Which biaxial strain in the (10-10) plane gives SiC (wurtzite) a density of 3.302 g/cm³, within 0.007 g/cm³? Runs with EDIP in LAMMPS are used to find it. Runs are available only at -2.25, -1.5, -0.75 and 0 %.

The first setting is 0 %. It gives 3.208 g/cm³.

So far the result is too low. Because stretching a crystal usually lowers its density, the search moved to -0.75 %. That run gave 3.243 g/cm³.

A linear estimate from the last two runs puts the target near -2.01 %. The closest setting is -2.25 %, which gives 3.317 g/cm³.

The target falls between the values at -2.25 % and -0.75 %. A run at -1.5 % gives 3.280 g/cm³.

No available setting reaches 3.302 g/cm³ within the tolerance. The bracketing neighbours are -2.25 % and -1.5 %. The closest result is 3.317 g/cm³, from -2.25 %. A straight line through both results crosses the target at roughly -1.95 %.

The table below lists all runs described above, in the order in which they were made.

<table>
<tr><th>strain (%)</th><th>density (g/cm³)</th></tr>
<tr><td>0</td><td>3.208</td></tr>
<tr><td>-0.75</td><td>3.243</td></tr>
<tr><td>-2.25</td><td>3.317</td></tr>
<tr><td>-1.5</td><td>3.280</td></tr>
</table>